The search looks for the number of layers that brings the ionisation energy of PbI2 (P6_3mc) to 6.462 eV within 0.008 eV, using r2SCAN+D3(BJ) calculations in GPAW 26.7.0. Each run must use one of the following settings: 1, 2, 3 and 4 layers.

Starting at 3 layers, the result is 6.511 eV. To find the direction from a result that is too high, a second run is made at 2 layers, giving 6.574 eV. The direction was wrong. A run at 4 layers, on the other side, gives 6.465 eV. This meets the target 6.462 eV within the tolerance. The search ends here, after three runs.